**A search over crystals of three elements for a set bulk modulus**

We have 12 crystals of three elements. We look for one with a bulk modulus of 227.02 GPa, within 8.00 GPa. Each candidate is calculated separately with MACE-MPA-0, using MACE 0.3.16. The table lists the volume per atom for each candidate. These values come from earlier calculations.

```
candidate,structure,volume per atom (Å³)
CaAl2Ga2,Imm2,20.334
Pd4Te7Se,R3,24.470
Hf3V2N5,Immm,10.805
TiNiSi2,P4/mmm,12.536
ZnOsO4,P2/c,11.301
CdCu3O4,P3m1,12.796
SrCa3Mg8,P3m1,29.121
NbVN2,Cm,9.956
NbNi6Mo,P-6m2,12.184
LiGa2Cd,P2/m,18.505
Al4GaP5,I-4m2,20.736
BaPO3,P2_1/c,18.257
```

Earlier results for crystals of three elements show that those with a larger volume per atom mostly have a lower bulk modulus. We use this to choose the next candidate.

The first candidate is BaPO3. Its bulk modulus comes out as 37.03 GPa. The result lies below the target. So we turn to NbVN2, which has a smaller volume per atom of 9.956 Å³. Its value is 315.67 GPa. Draw a straight line through the last two points. It meets the target near a volume per atom of 12.597 Å³. The closest remaining candidate is TiNiSi2 (12.536 Å³). The result is 187.24 GPa. The last two results define a straight line. On it, the target falls at a volume per atom of about 11.737 Å³. ZnOsO4 comes closest, with 11.301 Å³, and gives 117.23 GPa. For ZnOsO4 the value moved the wrong way. The rule of thumb fails here. The volume per atom alone does not decide the result. We continue. We are too low. A crystal with a smaller volume per atom should help. Hf3V2N5 has 10.805 Å³ and gives 225.78 GPa. So this is the crystal we wanted. The search took five runs.